Calculations at the LDA level with CP2K were used to find the biaxial strain in the (11-20) plane for which the in-plane stress of Te (P3_121) equals 1.177 GPa to within 0.100 GPa. The available settings are restricted to -1.5, -0.75, +0.75 and +1.5 %.

At +0.75 %, a value of 0.634 GPa was obtained. The value obtained so far was too low. Since more stretching needs more tensile stress, the search moved to +1.5 %, which gave 1.211 GPa. The deviation from the target of 1.177 GPa is smaller than the tolerance, and the search was stopped at this point. Exactly 1.177 GPa would be reached at approximately +1.456 %, as estimated by interpolation between the runs.